The question here is the biaxial strain in the (0001) plane at which the density of Mo4Se7S (P3m1) comes to 7.072 g/cm³, within 0.020 g/cm³. It is answered by calculations with PBE+D3(BJ) in VASP 6.6.1. Calculations can be done at -1.6, -0.8, 0, +0.8 and +1.6 % and at no other setting.

Starting at −0.8 %, the result is 6.995 g/cm³. It is known that stretching a crystal usually lowers its density. With the current value too low, the search continues at −1.6 %, which yields 7.085 g/cm³. With this value the target of 7.072 g/cm³ is met, and no further run is needed. Between the runs, an interpolation gives about −1.484 % as the setting for exactly 7.072 g/cm³.